Among 10 crystals that contain tantalum, we look for one with a maximum zone-centre phonon frequency without LO shift of 376 cm⁻¹, to within 30 cm⁻¹. Candidates are calculated one after another with LDA in SIESTA. The table gives the mean nearest-neighbour distance of the candidates, taken from earlier calculations.

```
candidate           mean nearest-neighbour distance (Å)
TaNbSi2 (P4/mmm)                                   2.53
TaTe2 (P6_3/mmc)                                   2.78
Sr2TaBiO6 (P4/mmm)                                 2.21
Ta2C (CdI2 type)                                   2.17
Li2TaNbO6 (R-3)                                    1.96
TaB2 (P6/mmm)                                      1.98
TaPb2BiO6 (Fm-3m)                                  2.19
TaIr3 (Cu3Au type)                                 2.73
TaP (WC type)                                      2.50
Ca2TaBiO6 (P4/mmm)                                 2.19
```

Within crystals that contain tantalum, earlier results show that candidates with a larger mean nearest-neighbour distance mostly have a lower maximum zone-centre phonon frequency without LO shift. The next candidate is chosen accordingly.

The search begins with Sr2TaBiO6, which gives 809 cm⁻¹. The value is above the target. The next candidate, TaIr3, has a larger mean nearest-neighbour distance of 2.73 Å and yields 187 cm⁻¹. Fitting a straight line to the last two results gives a mean nearest-neighbour distance of roughly 2.57 Å. Of those left, TaNbSi2 (2.53 Å) is nearest, and its value is 392 cm⁻¹. This crystal meets the target 376 cm⁻¹ within the tolerance, so it is the one sought. The search ends after three runs.